Calculations with r2SCAN, run in VASP, are used to find the strain along [001] under uniaxial stress that gives B4SbAsP2 (Pmm2) a density of 4.602 g/cm³ within 0.004 g/cm³. Calculations are possible at -1, 0, +1 and +2 % and at no other settings.

A first run is made at +2 %. It gives 4.545 g/cm³. The value obtained is too low. Physically, stretching a crystal usually lowers its density. The search accordingly proceeds to +1 %, with a result of 4.574 g/cm³. A linear estimate through the two latest runs gives about 0.0 %. The run at the nearest setting, 0 %, yields 4.603 g/cm³. Since this is within the tolerance, the search is closed, having taken three runs in total.